**A search over the pressure for a given change in volume per atom of NbRuW2O8 (Cmmm)**

We wanted to find the pressure at which the change in volume per atom of NbRuW2O8 (Cmmm) came to -3.836 %, within 0.100 %, and answered this with PBEsol calculations in VASP. Calculations were limited to the settings 3, 6, 9 and 12 GPa.

The search started with a run at 9 GPa, which gave -2.922 %. Too high, but one run alone did not reveal which way to move. A run at 12 GPa followed and gave -3.796 %. With the result inside the tolerance around the target of -3.836 %, the search finished after two runs.